Selecting from crystals that contain cobalt by density of states near the Fermi level

Among 12 crystals that contain cobalt, one with a density of states near the Fermi level of 0.827 states/eV per atom (tolerance 0.020 states/eV per atom) is sought. The density of states near the Fermi level is calculated candidate by candidate using PBEsol in Quantum ESPRESSO. Each candidate's mean atomic mass is available beforehand and is given in the table.

| candidate | structure | mean atomic mass (u) |
|---|---|---|
| TaCo6W | P4/mmm | 89.8 |
| FeCoNi2B4 | Pm | 34.4 |
| CoNiSn | P3m1 | 78.8 |
| MnCoCu2O4 | I-4m2 | 38.1 |
| Cs2NaCoF6 | Fm-3m | 46.2 |
| MnAl2Co | P4/mmm | 42.0 |
| Ti2MnCoSb2 | R3m | 75.5 |
| Fe4CoNi3 | I4/mmm | 57.3 |
| AlCo2Ni | I4/mmm | 50.9 |
| Al2Co | Cmcm | 37.6 |
| LaCoAsO | P4/nmm | 72.2 |
| TiAlCoAg | P4mm | 60.4 |

Among crystals that contain cobalt, a higher mean atomic mass has mostly gone with a higher density of states near the Fermi level in earlier results. The search uses this to pick the next candidate.

1. MnAl2Co is tried first and gives 0.466 states/eV per atom.
2. As the result is too low, the search moves to a higher mean atomic mass, choosing TiAlCoAg (60.4 u). This gives 0.880 states/eV per atom.
3. Drawing a straight line through the two latest results gives a mean atomic mass of about 58.0 u. Fe4CoNi3, with 57.3 u, is the nearest of those remaining and gives 0.818 states/eV per atom.

That matches the target of 0.827 states/eV per atom, and the search stops after three runs.